The search asks which of 13 crystals that contain indium has a band gap of 0.927 eV, within 0.100 eV. The band gap is calculated with r2SCAN in the unnamed code, one candidate at a time. The following table lists the candidates together with their formation energy, which earlier calculations had already provided.

```
candidate  structure  formation energy (eV/atom)
Ga3InAsP3       Amm2                       -0.46
NaIn           Fd-3m                       -0.25
Sc3InO6           R3                       -3.32
GaInSe2       P4/mmm                       -0.46
Sc5InN6         P2/m                       -1.80
YGaIn2O6       P-6m2                       -2.26
In2Sn3O6      I4/mmm                       -1.11
YInO3            R32                       -2.80
Al2GaInN4       Pmm2                       -0.95
In3P2N          P3m1                       -0.11
AlInBP3           Cm                       -0.33
GaIn3Sb4          Cm                       -0.21
Sc4AlInN6         C2                       -1.61
```

Earlier results for crystals that contain indium show that those with a higher formation energy mostly have a smaller band gap, and this guided the choice of candidates. Calculating Al2GaInN4 first yields a band gap of 2.207 eV. That result is too high, so the next candidate is a crystal with a higher formation energy: GaIn3Sb4, whose formation energy is -0.21 eV/atom. It gives 0.000 eV. To bring the value up, the search turns to Ga3InAsP3, which has a lower formation energy of -0.46 eV/atom. Its result is 1.319 eV. According to a linear estimate based on the last two results, a formation energy of about -0.39 eV/atom should meet the target. Of the remaining candidates, AlInBP3 lies closest at -0.33 eV/atom, and the calculation returns 0.865 eV. This crystal is the one that was looked for, and the search stopped here.